The goal is a substitution energy of 2.6 eV, within 0.3 eV. There are 9 point defects in crystals that contain oxygen to choose from, and each is calculated with r2SCAN in the unnamed code only when needed.

Earlier calculations give the change in volume per atom of each candidate, listed in the table below.

```
candidate  crystal structure                      defect  change in volume (%)
NbGa2SbO8                 Cm  Si-doped, cell of 48 atoms                -0.520
LiNbO3                   R-3   P-doped, cell of 40 atoms                 6.941
MnO                     R-3m  Cl-doped, cell of 28 atoms                 4.699
ZnO                rock salt  Se-doped, cell of 54 atoms                 3.368
GaInO3              P6_3/mmc  Al-doped, cell of 40 atoms                -2.274
Y2O3                   P-3m1  Cd-doped, cell of 45 atoms                 0.516
ScTaPb2O6               Amm2  In-doped, cell of 30 atoms                -0.138
BiFeO3                   R3c  As-doped, cell of 40 atoms                 3.410
MgZn2O3                 Pmm2   S-doped, cell of 48 atoms                 2.398
```

Earlier results for point defects in crystals that contain oxygen show that those with a larger change in volume per atom mostly have a higher substitution energy, and this guides the choice. The search begins with Se-doped ZnO, whose substitution energy is 4.4 eV. That is too high, so the next candidate should have a smaller change in volume per atom: S-doped MgZn2O3, with 2.398 %. It gives 2.6 eV. The search among the candidates therefore ends with this crystal, whose result lies within the tolerance.